The question is which of 8 crystals of two elements has a density of 9.505 g/cm³, within 0.200 g/cm³. The density is calculated with PBEsol in SIESTA 5.4.2, for one candidate at a time. The table below lists the mean atomic mass of each candidate. These values are already known.

| candidate | structure | mean atomic mass (u) |
|---|---|---|
| FeNi3 | Fm-3m | 58.0 |
| NbMo | P2/m | 94.4 |
| In4Ag3 | I4/mmm | 111.8 |
| CuS | rock salt | 47.8 |
| Al3Cu | P4/mmm | 36.1 |
| In2Rh | antifluorite | 110.8 |
| Cu5As | R32 | 65.4 |
| BP | zinc blende | 20.9 |

Among crystals of two elements, the mean atomic mass and the density mostly rise together. So a higher mean atomic mass points to a higher density. This guides the next choice.

1. The search begins with CuS, which gives 5.662 g/cm³.
2. This falls short of the target. The next crystal, NbMo, has a higher mean atomic mass of 94.4 u. Its result is 9.554 g/cm³.

The value is close enough to 9.505 g/cm³. This crystal is therefore the answer.